Goal: a minimum direct gap of 1.66 eV for AlSb (zinc blende), within 0.03 eV, by choice of pressure. The runs are done with LDA in FLEUR. The crystal structures were relaxed with r2SCAN before these calculations. Only the settings 0, 1.5, 3 and 4.5 GPa are available for runs.

A first run at 0 GPa returns 1.30 eV. The first result, taken at an end of the range, was too low. This leaves only one direction open. Running with 3 GPa gives 1.67 eV.

The value is close enough to the target, so the search ends after two runs. The exact value 1.66 eV would lie at about 2.92 GPa, interpolating between the runs.